### Screening crystals that contain niobium for a chosen band gap

The search covers 13 crystals that contain niobium, with a band gap of 1.40 eV, within 0.09 eV, as the aim. One candidate at a time is calculated with SCAN in GPAW 26.7.0. Earlier calculations supply the mean nearest-neighbour distance of the candidates, which the table below collects.

```json
[
  {"candidate": "NaNbN2", "structure": "R-3m", "mean nearest-neighbour distance (Å)": 2.200},
  {"candidate": "NbC", "structure": "rock salt", "mean nearest-neighbour distance (Å)": 2.234},
  {"candidate": "Nb6IrSn", "structure": "Pm-3", "mean nearest-neighbour distance (Å)": 2.613},
  {"candidate": "KNbO3", "structure": "cubic perovskite", "mean nearest-neighbour distance (Å)": 2.156},
  {"candidate": "Li2NbAgS4", "structure": "P-42m", "mean nearest-neighbour distance (Å)": 2.376},
  {"candidate": "KNbO3", "structure": "R3m", "mean nearest-neighbour distance (Å)": 2.045},
  {"candidate": "CsNbO3", "structure": "P4mm", "mean nearest-neighbour distance (Å)": 2.101},
  {"candidate": "NbGe3", "structure": "Pm-3n", "mean nearest-neighbour distance (Å)": 2.631},
  {"candidate": "NbN", "structure": "NiAs type", "mean nearest-neighbour distance (Å)": 2.229},
  {"candidate": "NaLiNb2N4", "structure": "P2/m", "mean nearest-neighbour distance (Å)": 2.168},
  {"candidate": "TaNbAsP", "structure": "Imm2", "mean nearest-neighbour distance (Å)": 2.542},
  {"candidate": "NbGaPt", "structure": "half-Heusler", "mean nearest-neighbour distance (Å)": 2.587},
  {"candidate": "NbN", "structure": "WC type", "mean nearest-neighbour distance (Å)": 2.224}
]
```

The choice is guided by earlier results for crystals that contain niobium, in which the band gap is mostly smaller where the mean nearest-neighbour distance is larger.

The search starts with TaNbAsP, which gives 0.00 eV.

The result is too low, which points to a smaller mean nearest-neighbour distance. The next candidate is therefore NbC, with a mean nearest-neighbour distance of 2.234 Å, and it gives 0.00 eV.

This result is too low, so a crystal with a smaller mean nearest-neighbour distance is taken next: KNbO3 (R3m), with a mean nearest-neighbour distance of 2.045 Å. It gives 3.05 eV.

A linear estimate from the last two results places the target near a mean nearest-neighbour distance of 2.147 Å. The closest remaining candidate is KNbO3 (cubic perovskite) (2.156 Å), which gives 2.05 eV.

Drawn through the last two results, a straight line meets the target at a mean nearest-neighbour distance of about 2.228 Å. Nearest among those left is NbN (NiAs type), at 2.229 Å. It yields 0.00 eV.

The last two results, joined by a straight line, point to a mean nearest-neighbour distance of about 2.179 Å. Of the remaining crystals, NaLiNb2N4, with 2.168 Å, is closest and gives 1.36 eV.

This crystal is therefore the one sought, found after six runs.